This search goes through 11 crystals of three elements to find one with an effective hole mass of 0.325 mₑ, within 0.050 mₑ. The effective hole mass is calculated with PBEsol in GPAW 26.7.0, one candidate at a time. For the geometry, the structures were taken as relaxed earlier with LDA.

The table below collects the minimum direct gap for all candidates, known from earlier calculations.

| candidate | structure | minimum direct gap (eV) |
|---|---|---|
| LiGe3P3 | Pmc2_1 | 0.99 |
| HfSiC2 | P3m1 | 1.26 |
| NaGe3P3 | Pmc2_1 | 1.34 |
| InBN2 | P3m1 | 0.37 |
| Zn3TeS2 | P3m1 | 0.31 |
| Sr2IBr3 | P-6m2 | 3.19 |
| GeSnO3 | Amm2 | 2.88 |
| SnSiO3 | Amm2 | 2.43 |
| ScInN2 | R-3m | 2.75 |
| CsGe3P3 | Pmc2_1 | 1.27 |
| ScInN2 | P3m1 | 1.15 |

For crystals of three elements, earlier results show a common pattern: when the minimum direct gap is larger, the effective hole mass is mostly larger as well. Let's use that to pick candidates.

1. As a first try, SnSiO3 gives 1.071 mₑ.
2. Because the result is too high, we choose CsGe3P3, whose minimum direct gap of 1.27 eV is smaller. Its result is 1.043 mₑ.
3. The value lies above the target. A crystal with a smaller minimum direct gap is therefore next: Zn3TeS2, whose minimum direct gap is 0.31 eV. It gives 0.234 mₑ.
4. A straight line through the last two results puts the target at a minimum direct gap of about 0.42 eV. Among the crystals left, InBN2 comes nearest (0.37 eV), and it gives 0.282 mₑ.

This crystal matches the target, which ends the search after four runs.